The task in this entry is to find the thickness of a film with (010) faces at which the minimum direct gap of MgZn2O3 (Imm2) comes to 2.19 eV, with a tolerance of 0.03 eV. I use PBE in VASP 6.6.1. The available settings are limited to 4.9, 9.8, 14.7 and 19.6 Å. No other settings can be run.

Beginning with 19.6 Å, I get 1.53 eV. I began at an extreme setting, and the value came out too low. That leaves the settings on a single side, and of these I take 9.8 Å next. The result is 1.76 eV.

That moved toward the target without reaching it. I continue in the same direction to 4.9 Å and get 2.21 eV. The result falls inside the tolerance, and I stop the search at this point.